The minimum direct gap of Al2GaN3 (Immm) depends on the strain along [100] under uniaxial stress. Which strain along [100] under uniaxial stress gives 2.74 eV, within 0.01 eV? PBEsol+D3(BJ) calculations in GPAW 26.7.0 are used to find out. Geometries were not relaxed here. They were taken from a relaxation with PBEsol. Runs are available only at -0.8, 0, +0.8 and +1.6 %.

Starting at 0 % gives 2.84 eV. The value is above the target. With one run the direction is not known, so the second run is at +1.6 %. Result: 2.74 eV. That is close enough to 2.74 eV. Search done after two runs.